Selecting a crystal by electron mean free path at 300 K from a set of crystals of space group I4/mmm

Which of 9 crystals of space group I4/mmm has an electron mean free path at 300 K of 20.30 nm, to within 0.70 nm? We calculate the electron mean free path at 300 K for one candidate at a time, using r2SCAN in the unnamed plane-wave code. The Fermi velocity of every candidate is already known from earlier calculations, and the values are collected in the following table.

```
candidate  mean Fermi velocity (×10⁵ m/s)
V2Ga                                2.878
PtRh3                               4.196
NbMo2                               7.811
InNi2Cu                             6.828
Ta2Mo                               4.956
AgAu3                              12.863
TaNi3                               4.502
ScCu2                               5.331
Nb2W                                5.376
```

Among crystals of space group I4/mmm, earlier results show that a higher Fermi velocity mostly goes with a longer electron mean free path at 300 K. This trend helps us decide which candidate to try next.

1. The search opens with ScCu2, whose electron mean free path at 300 K is 11.74 nm.
2. We are below the target and therefore move to a higher Fermi velocity. For NbMo2, at 7.811 ×10⁵ m/s, we find 20.34 nm.

This crystal is therefore the one we were looking for.